The density of crystals of two elements: a screening for a specified value

This search aims to identify, among 10 crystals of two elements, one whose density equals 4.912 g/cm³ within 0.200 g/cm³. The density of each candidate is computed individually with PBEsol0 in VASP. The candidates are listed below together with their mean atomic mass, which is known in advance.

| candidate | mean atomic mass (u) |
|---|---|
| CdS (zinc blende) | 72.23 |
| PbF2 (fluorite) | 81.73 |
| BN (zinc blende) | 12.41 |
| BAs (zinc blende) | 42.87 |
| CaF2 (fluorite) | 26.02 |
| MgO (rock salt) | 20.15 |
| ZnO (rock salt) | 40.69 |
| Ag2O (antifluorite) | 77.25 |
| MgS (zinc blende) | 28.18 |
| Li2O (antifluorite) | 9.96 |

For crystals of two elements, the density is mostly higher where the mean atomic mass is higher, according to earlier results. This relation informs the selection.

The first calculation concerns MgO. Its density comes out at 3.684 g/cm³.

To bring the result up, a candidate with a higher mean atomic mass is needed. The next calculation is for MgS, with a mean atomic mass of 28.18 u, and gives 2.103 g/cm³.

Contrary to the rule of thumb, the calculation for MgS moved the result away from the target. The mean atomic mass is thus not all that matters, and further candidates are examined. As the value is too low, a candidate with a higher mean atomic mass is selected, namely CdS, with 72.23 u. Its result is 4.871 g/cm³.

The result matches the target of 4.912 g/cm³ within the tolerance, so this crystal is the one sought, found after three runs.